This section looks for the strain along [0001] under uniaxial stress at which MgGeN2 (R-3m) has a density of 5.37 g/cm³. A deviation of 0.01 g/cm³ is allowed. The calculations use PBE in VASP. We were limited to runs at -1.6, -0.8, 0, +0.8 and +1.6 %.

The first calculation is at 0 %. The result is 5.34 g/cm³.

So far the result is too low. Since stretching a crystal usually lowers its density, the next setting should be -0.8 %. The run with -0.8 % gives 5.38 g/cm³. The target of 5.37 g/cm³ is met within the tolerance. The search took two runs.